Calculations with PET-MAD-S 1.6+D3(BJ) in UPET were used to determine at which biaxial strain in the (001) plane the mean nearest-neighbour distance of K2TaNbO6 (Pm) came to 2.0427 Å, within 0.0020 Å. The calculations were restricted to the settings -4.5, -3, -1.5 and 0 %, and no other values were accessible.

The search began at 0 %, which gave 2.0833 Å. The result up to this point had been too high. As stretching a crystal usually moves its atoms apart, -3 % lay on the side that should correct this, and it gave 2.0627 Å. The last step had gone the right way but not far enough, so the next run was made further on, at -4.5 %. It gave 2.0428 Å. That value was close enough to 2.0427 Å, and no further runs were made. In total the search took three runs.